This report tracks a search for the share of Ga replaced by Al that brings the density of Ga6In2As5N3 (Pm) to 5.658 g/cm³ within 0.090 g/cm³, using r2SCAN in the unnamed plane-wave code. Runs are possible only at 0, 33.3, 66.7, 83.3 and 100 %.

The first run, at 66.7 %, gives 4.970 g/cm³. The value is too low. With one run the direction is unknown, so we try 33.3 %, which gives 5.391 g/cm³.

By a straight line through the last two points, the target lies near 12 %. At 0 %, the closest available, the result is 5.836 g/cm³. Neither 0 % nor 33.3 %, adjacent among the available settings, comes within tolerance of the target, although 5.658 g/cm³ lies between their results. The nearer one is 0 % (5.836 g/cm³). Interpolating linearly, the target would be reached at about 13 %.